Which of 12 films that contain germanium has an ionisation energy of 5.240 eV, to within 0.050 eV? We calculate the ionisation energy with PBEsol in GPAW 26.7.0, one candidate at a time.

Earlier calculations have already provided the mean nearest-neighbour distance for all candidates. They are collected in the following table.

| candidate | crystal structure | film | mean nearest-neighbour distance (Å) |
|---|---|---|---|
| Ge3Sn2Te3S2(010) | Cm | 8.3 Å | 2.665 |
| RbGeCl3(100) | P2_1/m | 21.9 Å | 2.522 |
| Si5Ge3C2(100) | Imm2 | 3.5 Å | 2.019 |
| Ge2SnSe3(010) | Cm | 8.0 Å | 2.612 |
| MgGeAs2(110) | I-42d | 10.6 Å | 2.452 |
| SiGe2Pb(11-20) | R3m | 4.2 Å | 2.470 |
| GeSe2(110) | I-42d | 10.2 Å | 2.316 |
| SiGeN2O(100) | P2_1 | 14.4 Å | 1.697 |
| Ge2TeS(010) | Cm | 9.9 Å | 2.509 |
| Ge4SnTe3Se2(010) | Cm | 6.2 Å | 2.618 |
| Si3GeC2(100) | C2 | 9.9 Å | 1.953 |
| SiGeAs2O(010) | Cc | 6.3 Å | 1.998 |

For films that contain germanium, earlier results suggest that mean nearest-neighbour distance and ionisation energy mostly move in opposite directions. A candidate with a larger mean nearest-neighbour distance is therefore likely to have a lower ionisation energy, and we choose accordingly.

Starting with SiGeAs2O(010), we obtain 5.109 eV.

The result is below the target. We therefore try Si3GeC2(100), with a smaller mean nearest-neighbour distance of 1.953 Å, and obtain 5.247 eV.

This crystal meets the requirement, which completes the search.